The target is a band gap of 1.10 eV with a tolerance of 0.02 eV, among 8 crystals that contain tellurium. Calculations use BLYP in Quantum ESPRESSO 7.5, one candidate at a time. All structures were taken from an earlier relaxation with LDA. Known values of mean atomic mass for all candidates:

```
candidate     structure  mean atomic mass (u)
Cd6Te3SeS2           Cm                 100.0
Cd2TeSe           P-4m2                 107.8
CdTe        zinc blende                 120.0
Mg6Te3SeS2           Cm                  56.0
Hg6Te3SeS2           Cm                 144.1
Zn6Te3SeS2           Cm                  76.5
Cd4Te3Se          P-43m                 113.9
Cd4TeSe3          P-43m                 101.8
```

In earlier results on crystals that contain tellurium, the band gap was mostly smaller for those with a higher mean atomic mass. This trend guides the choice.

The first calculation, for Mg6Te3SeS2, gives a band gap of 2.30 eV.

Since the value exceeds the target, we pick Cd6Te3SeS2, with a higher mean atomic mass of 100.0 u. Its result is 0.55 eV.

By a linear estimate, the target corresponds to a mean atomic mass of about 86.2 u. The next candidate is Zn6Te3SeS2, nearest at 76.5 u, which gives 1.10 eV.

That matches the target of 1.10 eV, and the search among the crystals stops here.